Calculations in VASP with LDA give the ionisation energy of one candidate at a time. The search covers 10 sheets that contain tellurium. The target is 5.893 eV, within 0.030 eV. All structures come from an earlier relaxation with r2SCAN.

The band gap of every candidate is known from earlier calculations. Here they are.

```
candidate     band gap (eV)
Ga2TeS                1.554
MoTeSe                1.228
CdMoTeO6              3.251
BiSbTe2Se             0.607
WTe2                  1.011
Bi2Sb2Te4SeS          0.636
GaIn5Te6              1.254
Ga4TeSeS2             1.684
BiSbTe2S              0.722
WTeSe                 1.262
```

A rule from earlier results applies to sheets that contain tellurium. Those with a larger band gap mostly have a higher ionisation energy. So the band gap guides the choice. The first candidate is WTeSe. Its ionisation energy comes out at 5.133 eV. Too low. We move to a larger band gap and pick Ga4TeSeS2 (1.684 eV). The result is 5.876 eV. This is within the tolerance. It is the crystal we were looking for.